Goal: among 10 crystals that contain nickel, find one with a Debye temperature of 334.9 K (tolerance 5.0 K). Each candidate is calculated separately in LAMMPS 22 Jul 2025 at the EAM level. Known mean nearest-neighbour distance values for the candidates, from earlier calculations:

```json
[
  {"candidate": "FeCo2Ni", "structure": "Pmm2", "mean nearest-neighbour distance (Å)": 2.5008},
  {"candidate": "NiPt", "structure": "P4/mmm", "mean nearest-neighbour distance (Å)": 2.5906},
  {"candidate": "Co3Ni4Cu", "structure": "P2/m", "mean nearest-neighbour distance (Å)": 2.4939},
  {"candidate": "FeCoNi", "structure": "Pmm2", "mean nearest-neighbour distance (Å)": 2.5004},
  {"candidate": "Fe3Co3Ni2", "structure": "Pmmm", "mean nearest-neighbour distance (Å)": 2.5087},
  {"candidate": "Al2Ni2Cu3Ag3", "structure": "Pm", "mean nearest-neighbour distance (Å)": 2.6251},
  {"candidate": "Fe2Co3Ni6Pt", "structure": "Pm", "mean nearest-neighbour distance (Å)": 2.4773},
  {"candidate": "CoNi2Pt", "structure": "R3m", "mean nearest-neighbour distance (Å)": 2.5031},
  {"candidate": "Fe3Co3Ni2", "structure": "P2/m", "mean nearest-neighbour distance (Å)": 2.5101},
  {"candidate": "CoNi5Pt2", "structure": "Immm", "mean nearest-neighbour distance (Å)": 2.5315}
]
```

Choice of candidate uses a trend from earlier results: among crystals that contain nickel, those with a larger mean nearest-neighbour distance mostly have a lower Debye temperature.

Run 1 is Fe2Co3Ni6Pt. Result: 376.7 K.

The result is above target. Next comes Fe3Co3Ni2 (P2/m), whose mean nearest-neighbour distance is larger at 2.5101 Å, and it gives 366.4 K.

Drawing a straight line through the two latest points gives a mean nearest-neighbour distance of roughly 2.6104 Å. Al2Ni2Cu3Ag3, with 2.6251 Å, is nearest and yields 265.8 K.

The last two results, joined by a straight line, point to a mean nearest-neighbour distance of about 2.5461 Å. Taking CoNi5Pt2, at 2.5315 Å, gives 332.9 K.

Match found. The search ends with this crystal.